The target is a volume per atom of 10.73 Å³ (within 0.05 Å³) for SiTeO4 (Cmmm). Calculations with PBE in VASP locate the required pressure. Within this study, simulations are restricted to 0, 5, 10, 15 and 20 GPa.

Starting from 0 GPa, the result is 11.24 Å³. At this stage the result is too high. It is known that pressure lowers the volume per atom. The search therefore moves to 5 GPa, which yields 10.96 Å³. The linear estimate from the last two runs is about 9.1 GPa. At 10 GPa, nearest to it, the result is 10.71 Å³. This lies within the tolerance of the target, so the search ends after three runs.